## Screening crystals of space group P-6m2 for a prescribed effective hole mass

A crystal with an effective hole mass of 1.04 mₑ, within 0.04 mₑ, is sought among 12 crystals of space group P-6m2. One candidate at a time is calculated with r2SCAN in the unnamed code. The table below gives the band gap of each candidate. All values come from earlier calculations.

```json
[
  {"candidate": "Sc2AlGaO6", "band gap (eV)": 3.866},
  {"candidate": "AuBiS2", "band gap (eV)": 0.944},
  {"candidate": "La2HSe2F", "band gap (eV)": 2.233},
  {"candidate": "Sc3InN4", "band gap (eV)": 1.713},
  {"candidate": "La2HS2F", "band gap (eV)": 2.402},
  {"candidate": "RbSr2AsBr2", "band gap (eV)": 0.860},
  {"candidate": "Lu2GaInO6", "band gap (eV)": 2.557},
  {"candidate": "LaScIn2O6", "band gap (eV)": 1.680},
  {"candidate": "Pb4Se3S", "band gap (eV)": 1.461},
  {"candidate": "K2ZnCdP2", "band gap (eV)": 0.576},
  {"candidate": "LaScO3", "band gap (eV)": 1.955},
  {"candidate": "RbPb2AsBr2", "band gap (eV)": 0.415}
]
```

We rely on a trend found in earlier results for crystals of space group P-6m2. A larger band gap there mostly comes with a larger effective hole mass. This trend informs which candidate to try.

1. The first calculation, for Pb4Se3S, gives 0.27 mₑ.
2. The value lies below the target. The next choice is Lu2GaInO6, with a larger band gap of 2.557 eV. It gives 1.29 mₑ.
3. The last two results, joined by a straight line, point to a band gap of about 2.288 eV. La2HSe2F is nearest among those left (2.233 eV) and gives 1.01 mₑ.

The crystal therefore meets the target. No further candidates were examined.